Finding a match for a given shear modulus in crystals of four elements

Search among 12 crystals of four elements for a shear modulus of 28 GPa, tolerance 6 GPa. Method: PET-OMAD-S in UPET 0.3.1, one candidate per run. Earlier runs already give the mean nearest-neighbour distance for all candidates. See the table.

\begin{tabular}{lrr}
\hline
candidate & structure & mean nearest-neighbour distance (Å) \\
\hline
Zr2TiNbSi4 & Pm & 2.53 \\
La3Lu4ScS12 & Pm & 2.64 \\
KSn2AsBr2 & P-6m2 & 3.06 \\
HgSnAsN & P3m1 & 2.26 \\
Li2YSbTe4 & P2/m & 3.00 \\
ZrSi2GeO8 & Pm & 1.84 \\
TiTaNbAl5 & P4/mmm & 2.77 \\
SrCaRu4P4 & Cmmm & 2.49 \\
VWAsC & R3m & 2.21 \\
VW3Si6Ge2 & C2/m & 2.59 \\
Ta5NbC3N3 & Amm2 & 2.10 \\
ZrHfV2Re2 & Imm2 & 2.73 \\
\hline
\end{tabular}

Earlier results on crystals of four elements are used here. In that group, the shear modulus is mostly lower where the mean nearest-neighbour distance is larger.

1. Run 1 is VW3Si6Ge2. The shear modulus comes out at 155 GPa.
2. The result is above target. We move to a larger mean nearest-neighbour distance and pick Li2YSbTe4 (3.00 Å). Result: 23 GPa.

That matches the target of 28 GPa. This is the crystal sought.